# Target Young's modulus within a group of crystals that contain tantalum

Question: which of 13 crystals that contain tantalum has a Young's modulus of 494.25 GPa, within 10.00 GPa? The Young's modulus is calculated with PET-MAD-S 1.6 in UPET 0.3.1, one candidate at a time. Earlier calculations give the formation energy of each candidate:

```
candidate         formation energy (eV/atom)
Ta4NbC5 (R-3m)                       -0.7263
TiTaRu2 (P4/mmm)                     -0.6188
TaMo3 (Fm-3m)                        -0.1145
Ti4TaW3C4 (Cm)                       -0.5707
Ta2Mo (Fmmm)                         -0.0614
Ta2W3CN4 (Cm)                        -0.6559
TaP (WC type)                        -1.0102
TiTaAlRu (P4mm)                      -0.3716
TiTaNbC3 (P3m1)                      -0.8557
Ta2Nb3CN4 (Cm)                       -1.2010
Ta2CS (P6_3/mmc)                     -0.8888
TaNb3Bi4 (Pmm2)                       0.2688
ScTaInC (P3m1)                       -0.6357
```

For crystals that contain tantalum, earlier results indicate that the Young's modulus is mostly lower where the formation energy is higher. The search uses this to decide which candidate to try. First candidate: TaNb3Bi4, with 162.60 GPa. Below the target. A lower formation energy is needed, so TaP comes next, with -1.0102 eV/atom. Its result is 273.44 GPa. This is too low. The next candidate is Ta2Nb3CN4, whose formation energy is lower, at -1.2010 eV/atom. It gives 493.12 GPa. This is the crystal searched for. The search ends.